Calculations with PBE in CP2K were used to find the biaxial strain in the (001) plane at which the minimum direct gap of Zr3HfO8 (P1) is 4.02 eV, within 0.02 eV. There are no runs outside -4.5, -3, -1.5 and 0 %, so intermediate settings cannot be checked.

At 0 % the result is 3.74 eV.

Too low at the extreme setting means the remaining settings are all on one side. The next run uses −3 % and returns 4.02 eV. This meets the target within the tolerance. Total: two runs.